The target is a mean nearest-neighbour distance of 1.907 Å for Si5SnC6 (P3m1), within 0.002 Å. I varied the pressure and calculated each setting with GFN1-xTB in tblite. The settings available to me are 0, 5, 10 and 15 GPa, and nothing in between.

At 15 GPa, the first result is 1.895 Å.

Right now the value is too low. Since pressure usually brings the atoms closer together, I moved to 10 GPa. The value there is 1.907 Å.

That result meets the target within the tolerance. No further runs are needed.